**Which of the crystals that contain aluminium has the wanted minimum direct gap**

The task: find, among 11 crystals that contain aluminium, a crystal whose minimum direct gap equals 3.919 eV to within 0.200 eV. PBE calculations in Quantum ESPRESSO handle one candidate at a time. The calculations start from structures already relaxed with PBEsol. The mean atomic mass is known beforehand for every candidate, as the table shows.

```
candidate	mean atomic mass (u)
AlGaO3 (R-3)	28.9
Y2Sc2AlN5 (Cm)	36.5
Al2SbP (P-4m2)	51.7
ScAlMgO4 (R3m)	22.9
AlGa2N3 (Cm)	34.7
AlFe2BiO6 (R3)	44.4
CsAlSiO4 (Pna2_1)	36.0
AlGaSbAs (R3m)	73.3
AlGa3Sb4 (R3m)	90.4
NbAlO4 (C2/m)	30.6
AlAs (wurtzite)	51.0
```

Earlier results for crystals that contain aluminium show that those with a higher mean atomic mass mostly have a smaller minimum direct gap. We use this to guide the choice.

1. The first candidate is AlGa2N3, and its minimum direct gap comes out as 2.598 eV.
2. The value lies below the target, so the next candidate has a lower mean atomic mass: ScAlMgO4 at 22.9 u, giving 4.453 eV.
3. A straight line through the last two results places the target at a mean atomic mass of about 26.3 u. Among the remaining candidates, AlGaO3 comes nearest, with 28.9 u, and gives 4.288 eV.
4. Too high, so we turn to a higher mean atomic mass and pick NbAlO4 (30.6 u). The result is 3.882 eV.

With this the target 3.919 eV is reached, and this crystal is our answer. The search uses four runs.